We want the strain along [110] under uniaxial stress at which the volume per atom of RuSi (CsCl type) comes to 12.571 Å³, give or take 0.007 Å³. Calculations with PBE in VASP 6.6.1 should tell us. The settings available for runs are -3, -2, -1 and 0 %, and only those.

Starting point: −1 %, which gives 12.627 Å³.
So far the result is too high. We know that stretching a crystal usually gives it more volume, so that points to −3 % as the next setting. It gives 12.557 Å³.
We now have the target bracketed by −3 % and −1 %. Next is −2 %, between them, giving 12.592 Å³.
Neither −3 % nor −2 % gets within the tolerance, although the target of 12.571 Å³ lies between their results. The closer of the two is −3 % (12.557 Å³). Drawing a straight line between them, the target would be reached at roughly −2.6 %.